For NiPtTe2 (P-3m1), we look for the strain along [1-100] under uniaxial stress that gives a uniaxial stress of -0.46 GPa, to within 0.10 GPa. Each run is a PBE calculation in CP2K. The choice is restricted to -1.5, -0.75, +0.75 and +1.5 %, since these are the only settings at which a run can be made.

Starting at -1.5 %, we find -1.01 GPa. So far the value is too low. Physics gives a clear hint here: more stretching needs more tensile stress. Following that hint, we move to -0.75 % and obtain -0.49 GPa. This meets the tolerance, and no further runs are needed.